Among 12 crystals that contain indium, a crystal with a minimum direct gap of 2.44 eV, within 0.09 eV, was sought. Candidates were calculated one after another using LDA in SIESTA. All structures used here had been relaxed beforehand with PBE+D3(BJ). For each candidate, the mean atomic mass was known beforehand:

| candidate | mean atomic mass (u) |
|---|---|
| ZnIn2S4 (R3m) | 60 |
| GaIn3Se2S2 (R3m) | 80 |
| InB7N8 (Imm2) | 19 |
| KYTaInO6 (P4mm) | 52 |
| LiInP2O6 (C2) | 28 |
| In2SeS (Cm) | 85 |
| In6TeSe2S3 (Cm) | 89 |
| InS (P6_3/mmc) | 73 |
| InB5N6 (P-62m) | 21 |
| Ga5InSe4S2 (Cm) | 70 |
| In2Cd2O5 (P-3m1) | 59 |
| In4Se3S (Cm) | 91 |

Earlier results for crystals that contain indium showed that those with a higher mean atomic mass mostly had a smaller minimum direct gap. This guided the choice of candidates. The search began with In2SeS, whose minimum direct gap came out as 0.34 eV. The value was too low. The search moved to a lower mean atomic mass with LiInP2O6 (28 u), which gave 2.40 eV. LiInP2O6 reached the target of 2.44 eV with a result of 2.40 eV.